Finding the biaxial strain in the (001) plane that gives GaB2As3 (Imm2) a chosen mean nearest-neighbour distance

We want to know at which biaxial strain in the (001) plane the mean nearest-neighbour distance of GaB2As3 (Imm2) reaches 2.1726 Å, within 0.0006 Å. We answer this with revPBE calculations in SIESTA 5.4.2. Runs are available at -0.5, 0, +0.5 and +1 % and at no other settings.

Starting at 0 %, we get a result of 2.1771 Å. The value obtained so far is too high. Since stretching a crystal usually moves its atoms apart, the next run uses -0.5 %, which gives 2.1726 Å. That is within the tolerance, and the search stops here, after two runs in total.